At which biaxial strain in the (001) plane does the maximum zone-centre phonon frequency without LO shift of GeO2 (rutile) come to 943.60 cm⁻¹, within 2.00 cm⁻¹? We settle this by calculations with rigid-ion Morse in LAMMPS 22 Jul 2025. Calculations are available only at the following settings: 0, +0.8, +1.6 and +2.4 %.

A first calculation at 0 % yields 974.58 cm⁻¹. Starting at the limit of the range, the first run gave too high a value. The remaining settings all lie on one side of it. Of these, +0.8 % comes next. Its run gives 958.33 cm⁻¹. The last two runs, joined by a straight line, suggest about +1.53 %. We therefore try +1.6 %, the nearest available setting, which gives 943.44 cm⁻¹. Since this agrees with 943.60 cm⁻¹ within the tolerance, the search is complete after three runs.